### Dependence of the change in volume per atom of SrPbAsI (Pmm2) on the pressure

To find the pressure for which the change in volume per atom of SrPbAsI (Pmm2) is -6.423 % (within 0.400 %), I ran a series of PET-OMAD-S calculations in UPET. Only 0.5, 1, 1.5 and 2 GPa can be used as settings.

At 0.5 GPa, the first calculation yields -2.975 %.

First run: an extreme setting, and the value is too high. There is nothing further out in that direction, so the search moves the other way. 1 GPa gives -5.450 %.

The last step went in the right direction but not far enough, so I continued to 1.5 GPa. It gives -7.623 %.

Between the neighbouring settings 1 GPa and 1.5 GPa the result crosses the target of -6.423 %, but neither run falls within the tolerance. Of the two, 1 GPa is closer, at -5.450 %. Interpolating linearly, I estimate that the target would be reached at about 1.22 GPa.